**The biaxial strain in the (001) plane at which InAlSb2 (P-4m2) reaches a target volume per atom**

We want to find the biaxial strain in the (001) plane at which the volume per atom of InAlSb2 (P-4m2) reaches 32.03 Å³, within 0.02 Å³. We answer this with calculations using PBEsol in ABINIT. Only the following settings are possible for the runs: 0, +0.5, +1 and +1.5 %.

At 0 %, the first run gives 31.74 Å³. The value so far is too low. We know that stretching a crystal usually gives it more volume. So the next run used +0.5 %. It gave 31.89 Å³. A straight line through the last two runs reaches the target at about +0.97 %. The nearest setting we can use is +1 %. It gives 32.03 Å³. So the target of 32.03 Å³ is met within the tolerance. It took three runs.

The next table shows every run in the order it was done.

```
strain (%),volume per atom (Å³)
0,31.74
0.5,31.89
1,32.03
```